# The strain normal to the plane of Sn (I4/mmm) as a function of biaxial strain in the (110) plane

For Sn (I4/mmm), we need the biaxial strain in the (110) plane at which its strain normal to the plane comes to -3.243 % within 0.400 %. We find it with LDA runs in SIESTA 5.4.2. Only the settings -2.4, -1.2, +1.2 and +2.4 % are available for runs.

A first run at -1.2 % returns 1.688 %. So far the result is too high. Given that a crystal that is stretched in a plane usually gets thinner across it, +1.2 % is the natural next step, and it gives -1.512 %. Next, a linear estimate: about +2.5 %. The nearest available setting is +2.4 %, and it gives -3.231 %. That is close enough to the target of -3.243 %, and the search stops here.